Which of 16 crystals that contain carbon has an electronic permittivity of 3.04, within 0.20, is determined by calculating the electronic permittivity of one candidate at a time with PBEsol in Quantum ESPRESSO. Earlier calculations give the following values of band gap for the candidates.

```
candidate     structure  band gap (eV)
ZnCN2             I-42d           3.49
ZnCdC2O6            R-3           3.24
LaCN2Cl          P2_1/m           3.34
GeC         zinc blende           1.53
GeSiC2               Cm           2.28
Ge5SnC6            P31m           2.16
SiC3              P-4m2           1.15
LiAlC      half-Heusler           0.72
NaCNO               R3m           4.40
Be2C       antifluorite           1.08
CO2            P4_12_12           6.55
SrC2                P-1           1.64
KCSN               Pbcm           3.90
Al2CO             P-6m2           1.78
Cs2PdC2           P-3m1           1.64
Al4SeC2S            I-4           1.35
```

For crystals that contain carbon, earlier results indicate that the electronic permittivity is mostly lower where the band gap is larger. This trend is used to select the next candidate. The first calculation, for LaCN2Cl, gives 4.88. Since the value exceeds the target, the search moves to a larger band gap and takes KCSN (3.90 eV). Its result is 2.98. The result agrees with the target of 3.04 within the tolerance, and this crystal is therefore the one that was sought.